Finding the share of As replaced by Sb that gives Al3GaAs3P (Pm) a chosen lattice parameter b

I wanted to know at which share of As replaced by Sb the lattice parameter b of Al3GaAs3P (Pm) reaches 4.049 Å, within 0.010 Å. I answered this with calculations using r2SCAN in the unnamed code. Calculations are possible at 0, 33.3, 66.7 and 100 % only, and at no other setting.

My first run was at 100 %, and the result is 4.220 Å. My first run used a setting at one end of the range, and its value came out too high. That leaves only the settings on one side, so I ran 33.3 % next. It gives 4.052 Å. This is within the tolerance, so I ended the search here.